Finding the right pressure for a chosen change in volume per atom in Mg2SiSnN4 (C2)

The goal is a change in volume per atom of -6.280 % for Mg2SiSnN4 (C2), give or take 0.300 %. The question is what pressure gets there. We use r2SCAN calculations in VASP to find out. Runs were possible at a fixed set of settings only. These were 4, 8, 12 and 16 GPa.

At 16 GPa, the calculation gives -8.111 %.

A value that is too low at an end of the range leaves just one direction to go. So the search moves to 8 GPa. This run gives -4.478 %.

Draw a straight line through the last two points. It reaches the target near 12.0 GPa. At 12 GPa, the nearest option, the result is -6.375 %.

That meets the target of -6.280 %, so the search is over.